# Finding the biaxial strain in the (001) plane that sets the band gap of GeO2 (rutile)

Goal: find the biaxial strain in the (001) plane that gives GeO2 (rutile) a band gap of 1.48 eV, to within 0.01 eV. Each run is a PW91 calculation in GPAW. All crystal structures had been relaxed with PBEsol before these calculations. The available settings are -1.5, -0.75, 0, +0.75 and +1.5 %. No other settings can be run.

We start at 0 %. The result is 1.55 eV.
Above target. With only one run the direction is unclear, so we test +0.75 %, which gives 1.49 eV.
The value is close enough. The search ends after two runs.